## Matching the elastic constant C44 to a target across crystals of space group I4/mmm that contain germanium

The goal is an elastic constant C44 of 14.79 GPa, to within 2.00 GPa, among 13 crystals of space group I4/mmm that contain germanium. Candidates are calculated one after another with MACE-MPA-0 in MACE 0.3.16. Earlier calculations give the following formation energies for the candidates.

```
candidate    formation energy (eV/atom)
Sc2Ga4FeGe2                      −0.448
Sc2Zn4FeGe2                      −0.288
Sc2Al4FeGe2                      −0.543
Ge3Te2S                          −0.091
Ru2Ge3                           −0.083
TiTaGe                           −0.467
HoOs2Ge2                         −0.385
Co2Si2Ge                         −0.109
TiVGe                            −0.572
SrGe4                            −0.211
ZrTiGe                           −0.486
Ir2Si2Ge                         −0.346
Sc2FeGe2Sn4                      −0.155
```

The formation energy serves as a guide here, since earlier results for crystals of space group I4/mmm that contain germanium show that a higher formation energy mostly comes with a lower elastic constant C44.

The first candidate is TiTaGe, with an elastic constant C44 of 71.31 GPa.

The value exceeds the target, so the next candidate has a higher formation energy. Ru2Ge3, at −0.083 eV/atom, gives 13.80 GPa.

This is the crystal that was looked for. Total: two runs.